**Tuning the band gap of Mg3Zn2O5 (R-3m) by pressure**

The question here is which pressure gives Mg3Zn2O5 (R-3m) a band gap of 2.604 eV, within 0.010 eV, and we settled it with PBE calculations in SIESTA 5.4.2. Calculations are available only at 0, 2, 4 and 8 GPa, so the answer is limited to these settings.

The search began at 0 GPa, where the value is 2.351 eV. With the first run at an extreme setting giving too low a value, there was only one way to go, and 2 GPa was run next, giving 2.419 eV. A linear estimate from the last two runs points to about 7.4 GPa. We used 8 GPa, as near to this as possible, and found 2.611 eV. The target, 2.604 eV, is thus reached within the tolerance after three runs, and the search ends.

All of these runs are collected in the following table in the order in which they were carried out.

```
pressure (GPa),band gap (eV)
0,2.351
2,2.419
8,2.611
```